### Search for a target density among crystals that contain antimony

I was looking for one among 15 crystals that contain antimony with a density of 3.62 g/cm³, to within 0.10 g/cm³. Each candidate was calculated in turn in VASP 6.6.1 using PBE.

For every candidate the mean atomic mass was already available, as listed below.

```
candidate          mean atomic mass (u)
SbSe3 (R3m)                       89.67
In2Sb3 (Pm-3m)                   118.98
RbGe2Sb3 (P6/mmm)                 99.33
SrMgTa3Sb (P-6m2)                129.42
AlIn2Sb2As (Cmmm)                 95.84
Al4BSbP2 (I-42m)                  37.81
Al4B3Sb (P4/mmm)                  32.76
B3Sb2As (Imm2)                    58.48
SbBr2 (Pn-3m)                     93.86
GaSb2 (P4/nmm)                   104.41
SiSbS3 (P4/mmm)                   49.20
Sb6Se (Pm-3m)                    115.65
InSbTe3 (P3m1)                   123.88
BSb2As3 (P6/mmm)                  79.85
SbSe2 (P6mm)                      93.23
```

For crystals that contain antimony, a higher mean atomic mass had mostly gone with a higher density in earlier results. I chose candidates with that in mind.

My first pick was RbGe2Sb3, with a result of 5.37 g/cm³.

Since the value was too high, I went for B3Sb2As, with a lower mean atomic mass of 58.48 u. It came out at 5.76 g/cm³.

The step to B3Sb2As led away from the target, against expectation, so the mean atomic mass did not tell the whole story. The search continued. Since the value was too high, I went for Al4B3Sb, with a lower mean atomic mass of 32.76 u. It came out at 3.60 g/cm³.

The result was within the tolerance, so the search among the crystals ended here after three runs.